## A search for a given formation energy among crystals that contain lanthanum

In this exercise, the formation energy of 11 crystals that contain lanthanum is calculated one at a time with PBEsol in VASP until one comes within 0.1000 eV/atom of -1.0174 eV/atom.

The mean atomic mass of each candidate is already known and is listed below:

```
candidate,mean atomic mass (u)
LaYSe3 (Pnma),92.95
La2AuPt3Si4 (Amm2),117.24
La2SnPbO6 (R-3),69.97
LaLuMgO4 (I4mm),57.45
LaCrAsS (P4/nmm),74.47
LaH2 (rutile),46.98
KNaLa2Sn4O12 (I4/mmm),50.34
LaNbO3 (cubic perovskite),55.96
La3ZnTl2 (P-3m1),148.48
LaYSi2O7 (C2),36.00
La2TiCuO6 (Fm-3m),48.52
```

To pick the next candidate, we use a trend seen in earlier results for crystals that contain lanthanum: a higher mean atomic mass mostly comes with a higher formation energy. We start with LaLuMgO4. Its formation energy comes out as -3.2207 eV/atom. Since the result is too low, we pick a crystal with a higher mean atomic mass, namely La3ZnTl2 (148.48 u), and get -0.3795 eV/atom. Next, a linear estimate from the last two results gives a mean atomic mass of about 128.04 u, so La2AuPt3Si4 (117.24 u) is calculated. It gives -0.9954 eV/atom. Since the result lies within the tolerance, the search is over and this crystal is the one sought.